This search uses RPBE in VASP 6.6.1 to find the volume per atom at which Mg (diamond) reaches a pressure of 0.6 GPa within 0.1 GPa. Keep in mind that the search is limited to the settings 37.253, 38.945, 40.637, 42.331 and 47.41 Å³, because runs can only be carried out at these.

At 40.637 Å³, the starting point, the calculation yields 0.4 GPa.

The result so far is too low. Since a smaller volume means a higher pressure, the next setting should lie on the side that corrects this, so we ran 38.945 Å³, which gave 0.9 GPa.

Neither 38.945 Å³ nor 40.637 Å³ gives a result within the tolerance, although the target of 0.6 GPa lies between them and they are neighbours among the available settings. We therefore take 40.637 Å³ as the closest, with 0.4 GPa. If the result changed linearly between the two, the target would be reached at about 40.0 Å³.